Among 13 crystals of three elements, we look for one with an effective electron mass of 0.41 mₑ within 0.02 mₑ, calculating the effective electron mass with SCAN in GPAW 26.7.0 for one candidate at a time. A relaxation with r2SCAN provides the crystal structures used here.

The table below collects the band gap of every candidate from earlier calculations.

```
candidate,band gap (eV)
Hf2SnO6 (P-3m1),3.2
GaInN2 (P3m1),0.6
MgGeN2 (R-3m),2.9
SiSn3O8 (Immm),2.2
Si3CO8 (P3m1),5.8
Cs2SnCl6 (Fm-3m),3.2
ScGaN2 (P3m1),2.5
LuAlO3 (P6_3/mmc),4.1
SnPbO3 (cubic perovskite),2.2
Na3InF6 (Fm-3m),5.6
Cs2SnBr6 (Fm-3m),1.8
ZnCdSe2 (P3m1),1.1
ZnPbS2 (P-4m2),0.8
```

For crystals of three elements, earlier results link a larger band gap to a mostly larger effective electron mass, and the search relies on this link.

1. Our first calculation, for ZnCdSe2, gives an effective electron mass of 0.10 mₑ.
2. The value falls short of the target, so we move to Hf2SnO6, whose band gap of 3.2 eV is larger. It gives 0.61 mₑ.
3. A straight line through the last two results puts the target at a band gap of about 2.4 eV. Of the remaining candidates, ScGaN2 comes closest, with 2.5 eV, and gives 0.22 mₑ.
4. Drawing a straight line through the two latest results, we expect the target at a band gap of about 2.8 eV. We take MgGeN2, at 2.9 eV the closest left, and obtain 0.41 mₑ.

The value lies within the tolerance, so this is the crystal in question and no further candidates need checking.